Which share of N replaced by P gives YN (rock salt) a volume per atom of 22.926 Å³, within 0.400 Å³? Runs with PET-OMat-S in UPET 0.3.1 settle this. Calculations can only be run at the following settings: 0, 25, 50, 75 and 100 %.

Run 1 at 0 %: 14.742 Å³.

Since the first run was already at an end of the range and came out too low, all remaining settings lie on one side. 50 % is next and gives 19.080 Å³.

A straight line through the last two runs reaches the target at about 94 %. The nearest available setting is 100 %, which gives 22.811 Å³.

The result agrees with the target of 22.926 Å³ within the tolerance, so no further runs are needed.